Which pressure gives Ga2BAs3 (P3m1) a density of 5.245 g/cm³, to within 0.005 g/cm³? We find out by calculating with SevenNet-0 in SevenNet. Here the calculations cover 0, 0.5, 1 and 1.5 GPa and no other settings.

Running first at 0 GPa, we get 5.211 g/cm³.

Right now we are too low. Here the physics helps: pressure raises the density. That points us to 0.5 GPa, which gives 5.246 g/cm³.

We now hit 5.245 g/cm³ within the tolerance, which finishes the search after two runs.